For WSe2 (P6_3/mmc), the pressure giving a density of 9.539 g/cm³, within 0.040 g/cm³, was sought. The runs used PBE+D3(BJ) in GPAW. Runs were available for 0, 1.5, 3 and 6 GPa, and only for these.

At 1.5 GPa, the starting point, the result was 9.807 g/cm³. The value so far was too high. Because pressure raises the density, the next run used 0 GPa, which gave 9.553 g/cm³. This was within the tolerance, and the search ended after two runs.